The exercise asked which of 11 crystals that contain gallium had an estimated Vickers hardness of 2.0 GPa, within 0.4 GPa. The estimated Vickers hardness was calculated with SevenNet-0 in SevenNet 0.13.0, one candidate at a time. Each candidate's formation energy had been calculated earlier. The values were as follows.

| candidate | structure | formation energy (eV/atom) |
|---|---|---|
| AlGa9In2N12 | Cm | -0.4678 |
| GaIn4Sb4As | Imm2 | -0.1336 |
| Ga4As3P | Amm2 | -0.3670 |
| Ga4SbAsP2 | P-42m | -0.3057 |
| Al2Ga3InP6 | P3m1 | -0.4513 |
| AlGa7SbP7 | Cm | -0.3916 |
| Al2Ga9InN12 | Cm | -0.6154 |
| Ga6SbAsP4 | Cm | -0.3424 |
| AlGaInN3 | P3m1 | -0.5454 |
| GaIn4As5 | Imm2 | -0.2457 |
| Ga4InN5 | R3m | -0.3484 |

Earlier data on crystals that contain gallium showed a higher formation energy mostly paired with a lower estimated Vickers hardness. The next candidate was chosen with this in mind.

1. We began with AlGaInN3 and obtained 11.4 GPa.
2. Since the last result was too high, a candidate with a higher formation energy was taken. For GaIn4As5 (-0.2457 eV/atom), 2.8 GPa was obtained.
3. Being too high, the result led to the choice of GaIn4Sb4As, a crystal with a higher formation energy of -0.1336 eV/atom, which yielded 2.0 GPa.

This crystal met the target within the tolerance, and the search ended after three runs.